Among 12 films with (11-20) faces, I looked for one with an ionisation energy of 6.436 eV (within 0.100 eV), calculating candidates one by one with LDA in SIESTA. The crystal structures had been relaxed with PBEsol before these calculations.

The table below gives the band gap of the candidates, taken from earlier calculations.

| candidate | crystal structure | film | band gap (eV) |
|---|---|---|---|
| GaAlAs2(11-20) | R3m | 8.0 Å | 1.05 |
| GaInP2(11-20) | P3m1 | 6.0 Å | 1.01 |
| MgCdSe2(11-20) | P3m1 | 4.3 Å | 2.69 |
| ZnGeAsP(11-20) | R3m | 7.8 Å | 0.37 |
| Y2Ni2BiSb(11-20) | R3m | 8.9 Å | 0.15 |
| MgZnCd2O4(11-20) | P3m1 | 6.8 Å | 1.03 |
| BaSrZnAs2(11-20) | P3m1 | 6.6 Å | 0.97 |
| Al2O3(11-20) | R-3 | 4.8 Å | 3.42 |
| ZnSiN2(11-20) | R3m | 9.2 Å | 1.32 |
| Ga2AsP(11-20) | R3m | 5.9 Å | 0.22 |
| ZnHgS2(11-20) | P3m1 | 7.9 Å | 1.77 |
| InBAs2(11-20) | R3m | 7.6 Å | 0.48 |

As a guide, earlier results for films with (11-20) faces suggest that a larger band gap usually goes with a higher ionisation energy, and candidates are chosen on that basis.

Starting with BaSrZnAs2(11-20), the result is 3.608 eV.

The value is too low. Moving to a larger band gap, the next candidate was Al2O3(11-20), with 3.42 eV, and it gave 7.420 eV.

A linear estimate from the last two points places the target near a band gap of 2.79 eV. The closest remaining candidate is MgCdSe2(11-20), at 2.69 eV, which yielded 6.375 eV.

With this result, the crystal sought has been found, after three runs.